Target: band gap of 3.77 eV for Hf3Si3N8 (R3), within 0.02 eV. Setting to vary: biaxial strain in the (0001) plane. Calculations with HSE06@PBE in GPAW. Before these runs, all structures were relaxed with PBEsol. Settings are limited to 0, +1.5, +3 and +4.5 %. Other values cannot be run.

First calculation at 0 % gives 4.08 eV. The first run used the setting at one end of the range. Its value was too high. Only settings on one side are left, so +1.5 % is next. It gives 4.01 eV.

Right direction, not far enough. Next: +3 %. It gives 3.96 eV. Good direction. Not enough. Tried +4.5 %: 3.78 eV. Close enough to 3.77 eV. Search done after four runs.